The task is to find the share of P replaced by Sb at which In5As3P2 (C2) has a volume per atom of 30.893 Å³, allowing a deviation of 0.200 Å³. To do so, we perform calculations with PET-MAD-S 1.6 in UPET 0.3.1. In the present case, a calculation can be run at 0, 25, 50, 75 and 100 % only.

At 75 %, the calculated value is 29.932 Å³. The result falls short of the target. With only one point, the right direction is unknown, so a second calculation follows at 25 %. It gives 28.157 Å³. That step moved away from the target. The next run is therefore on the other side, at 100 %, and gives 30.856 Å³. Since this value is close enough to the target of 30.893 Å³, the search is complete. It took three runs.

Each run mentioned in this section appears in the table below, in chronological order.

| share replaced (%) | volume per atom (Å³) |
|---|---|
| 75 | 29.932 |
| 25 | 28.157 |
| 100 | 30.856 |